Adjusting the pressure to reach a target density in Na4IrRuO6 (C2)

At which pressure does the density of Na4IrRuO6 (C2) reach 6.26 g/cm³, within 0.02 g/cm³? To answer this I ran calculations with PBEsol in Quantum ESPRESSO. Runs are possible only at the following settings: 0, 2, 4 and 6 GPa.

The first run, at 0 GPa, gave 5.95 g/cm³. With the result too low, I relied on the fact that pressure raises the density. That points towards 2 GPa, which gave 6.06 g/cm³. A linear estimate from the last two runs places the target at about 5.6 GPa. I ran the nearest available setting, 6 GPa, and obtained 6.27 g/cm³. As this is within the tolerance, no further runs were needed. The search took three runs in total.